# Searching among crystals of space group Pm for a given minimum optical phonon frequency

The target is a minimum optical phonon frequency of 25.6 cm⁻¹, within 3.0 cm⁻¹, among 9 crystals of space group Pm. Each candidate is calculated separately with MACE-MPA-0 in MACE 0.3.16. For each candidate, the bulk modulus is known from earlier calculations:

```
candidate      bulk modulus (GPa)
Ga4Sb2AsP                      56
YScAl2N4                      139
Al4Ni3Pt                      158
Pd3RuSi2Ge2                   138
PdPt2RuSi2Ge2                 167
ZnBeCd2Se4                     52
Al2B2PN3                      156
Ni3PdSi3Ge                    149
InB3Sb2P2                      59
```

For crystals of space group Pm, earlier results link a higher bulk modulus to a higher minimum optical phonon frequency in most cases, which guides the choice of candidate.

For YScAl2N4, the first candidate, the minimum optical phonon frequency is 127.7 cm⁻¹. This is more than the target, which points toward a lower bulk modulus. ZnBeCd2Se4, with 52 GPa, gives 26.3 cm⁻¹. This crystal is the one looked for, found after two runs.